At which share of P replaced by N does the volume per atom of GaP (wurtzite) reach 14.520 Å³, within 0.500 Å³? This was determined by PBE calculations in the unnamed code. The available settings are limited to 0, 16.7, 66.7, 83.3 and 100 %.

The first run, at 0 %, gives 20.859 Å³. With the first run at the outermost setting and its value too high, only settings on the opposite side are left to consider. The next run, at 16.7 %, gives 19.035 Å³.

From a linear estimate based on the last two runs, about 58 % is expected to give the target. The calculation is therefore run at 66.7 % and returns 14.292 Å³. The tolerance is satisfied with this run, which concludes the search after three runs.

The runs described above are listed below in the order in which they were carried out.

\begin{tabular}{lr}
\hline
share replaced (\%) & volume per atom (Å³) \\
\hline
0 & 20.859 \\
16.7 & 19.035 \\
66.7 & 14.292 \\
\hline
\end{tabular}